## Determination of the biaxial strain in the (001) plane that yields a prescribed mean nearest-neighbour distance in MgCu2SiS4 (I-42m)

The biaxial strain in the (001) plane at which the mean nearest-neighbour distance of MgCu2SiS4 (I-42m) reaches 2.2236 Å, within 0.0006 Å, is sought here by calculations with mBEEF in VASP. The settings considered here are restricted to 0, +0.75, +1.5 and +2.25 %.

At 0 %, a value of 2.2192 Å is obtained.

It is known that stretching a crystal usually moves its atoms apart. With the current value too low, the calculation was therefore repeated at +0.75 %, which yielded 2.2237 Å. The target is thus reached within the tolerance, and the search was completed after two runs.